This search looks for the biaxial strain in the (0001) plane that brings the density of Ba2LaSbO6 (R-3) to 6.37 g/cm³. A deviation of up to 0.01 g/cm³ is accepted. All runs use PET-OMat-S in UPET. Calculations could be carried out at -2, -1, 0, +1 and +2 % and at no other settings.

We begin at 0 %. The result is 6.31 g/cm³. The result so far is too low. It is known that stretching a crystal usually lowers its density. The next run therefore uses -2 %. It gives 6.42 g/cm³. By a linear estimate, the target lies at roughly -1.1 %. The run is made at -1 %, the nearest available setting. It returns 6.37 g/cm³. The tolerance is met, and the search stops after three runs.

Each run mentioned so far appears in the table below. Rows follow the order in which the runs were made.

```
strain (%)  density (g/cm³)
0                      6.31
-2                     6.42
-1                     6.37
```